# TiSiGe (F222): finding the strain along [100] under uniaxial stress that gives the wanted volume per atom

Goal: a volume per atom of 14.40 Å³ for TiSiGe (F222), within 0.03 Å³, by adjusting the strain along [100] under uniaxial stress. Calculations: PBEsol, GPAW 26.7.0. The only settings available for runs are -3, -1.5, 0, +1.5 and +3 %.

I began with +1.5 % and got 14.82 Å³. The result so far is too high. Since stretching a crystal usually gives it more volume, I moved to -1.5 %, which gives 14.53 Å³. From a linear estimate over the last two runs, the target should be near -2.8 %. The nearest setting I can use is -3 %: 14.39 Å³. The target of 14.40 Å³ is met within the tolerance, and the search stops.

All runs mentioned so far, in the order I made them:

| strain (%) | volume per atom (Å³) |
|---|---|
| 1.5 | 14.82 |
| -1.5 | 14.53 |
| -3 | 14.39 |